Finding the strain along [010] under uniaxial stress that gives Na2Bi2SeS3 (Imm2) the wanted minimum direct gap

Goal: the strain along [010] under uniaxial stress that brings the minimum direct gap of Na2Bi2SeS3 (Imm2) to 0.649 eV, within 0.010 eV. Each run is a calculation with PBE in GPAW. The calculations can be set up at -3.6, -2.4, -1.2 and 0 %, and at no other settings.

I start at 0 %, which gives 0.895 eV. The starting point was the extreme setting, and the value it produced was too high. Because no setting lies further out, the remaining candidates are all on one side. Running −1.2 % gives 0.868 eV. Closer, but not there yet. I continue to −2.4 % and get 0.751 eV. Linearly, the last two runs point to about −3.4 %. The run at −3.6 %, as close as the settings allow, gives 0.652 eV. This lies within the tolerance of the target, so the search ends here.